The aim is to find the pressure at which Rh3Pb2Se2 (R-3m) has a mean nearest-neighbour distance of 2.5997 Å, to within 0.0020 Å. Calculations use SevenNet-0 in SevenNet 0.13.0. Runs are possible only at 0, 2, 4 and 8 GPa, so the answer is limited to these settings.

A first run at 8 GPa yields 2.5653 Å. The current result is too low, and pressure usually brings the atoms closer together. The search accordingly continues with 2 GPa and obtains 2.5890 Å. From the last two runs, a linear estimate gives −0.7 GPa. At 0 GPa, the closest available setting, the result is 2.5989 Å. That meets the target of 2.5997 Å within the tolerance. The search ends after three runs.